Among 13 crystals that contain cobalt, a crystal with a net spin moment per atom of 0.36 μB, within 0.08 μB, is sought. Calculations with PBE in SIESTA are carried out for one candidate after another. The crystal structures had been relaxed with PBEsol before these calculations. Listed below, for each candidate, is the density of states near the Fermi level as obtained in earlier calculations.

| candidate | structure | DOS within 0.2 eV of the Fermi level (states/eV per atom) |
|---|---|---|
| CoCu | CsCl type | 0.826 |
| AlCo2Ni | C2/m | 1.253 |
| FeCo | Cmmm | 0.811 |
| Al5CoCuPt2Ir | Pm | 0.321 |
| La2TiCoO6 | P4/mmm | 0.160 |
| FeCoNi | P3m1 | 1.160 |
| FeCo | R-3m | 1.067 |
| CoPt | CsCl type | 1.616 |
| Mn2Co2N | Cmmm | 0.695 |
| Al5CoNi2CuIr | Pm | 0.363 |
| AlCo | R-3m | 0.906 |
| Co2NiPt | P3m1 | 0.858 |
| AlCo | WC type | 0.642 |

Among crystals that contain cobalt, a higher density of states near the Fermi level has mostly been found together with a larger net spin moment per atom in earlier results, and the selection was guided accordingly.

First, Al5CoCuPt2Ir is calculated, giving a net spin moment per atom of 0.04 μB. Since the value is too low, a candidate with a higher density of states near the Fermi level is chosen. Al5CoNi2CuIr (0.363 states/eV per atom) gives 0.03 μB. With Al5CoNi2CuIr, the search moves away from the target, contrary to the rule of thumb. The density of states near the Fermi level is therefore not decisive on its own. The search is continued. With the result too low, AlCo (WC type) is taken next, as its density of states near the Fermi level of 0.642 states/eV per atom is higher. It gives 0.31 μB. The target of 0.36 μB is matched within the tolerance by this crystal, and the search was closed after three runs.